## Choosing the share of Co replaced by Ni that gives Fe3Co5 (Amm2) a target formation energy

The formation energy of Fe3Co5 (Amm2) is to be brought to 0.056 eV/atom, within 0.004 eV/atom, by choosing the share of Co replaced by Ni. Calculations use PBEsol in VASP. Only the settings 0, 20, 60, 80 and 100 % are available for calculation.

The first run, at 0 %, gives 0.078 eV/atom. At the starting setting, which lies at one end of the range, the value came out too high. All remaining candidates lie on one side of this setting. Of these, 20 % was run next. Its result is 0.057 eV/atom. This result matches the target of 0.056 eV/atom within the tolerance. The search ends here, after two runs.